**Target band gap among crystals that contain gallium**

The aim was to find which of 11 crystals that contain gallium had a band gap of 2.377 eV, within 0.070 eV. The band gap was calculated for one candidate at a time with r2SCAN in GPAW.

Each candidate's formation energy, known from previous calculations, is shown in the table below.

```
candidate	formation energy (eV/atom)
Al2GaSb2As (Imm2)	-0.3389
AlGa3SbAs3 (Pmm2)	-0.4250
Ga5Hg (P-6m2)	0.1533
GaAlAs2 (P-4m2)	-0.5437
AlGa2SbAs2 (I-4m2)	-0.4148
YGaSb2 (P3m1)	-0.4122
Al3GaCd2Se8 (C2)	-0.9176
Ga3Fe (P4_2/mnm)	-0.1212
AlGaIn2As4 (P-4m2)	-0.4535
YAl2GaN4 (P-42m)	-1.1846
Al3Ga5C6 (Pm)	0.1967
```

Earlier results for crystals that contain gallium showed that those with a higher formation energy mostly had a smaller band gap. This guided the choice of candidates. The first candidate was Al3Ga5C6, with a band gap of 0.977 eV. This was too low, so a crystal with a lower formation energy came next: GaAlAs2, whose formation energy was -0.5437 eV/atom. It gave 1.471 eV. The value was below the target. A lower formation energy was needed, and Al3GaCd2Se8, at -0.9176 eV/atom, gave 2.346 eV. This crystal met the target within the tolerance, so the search ended here.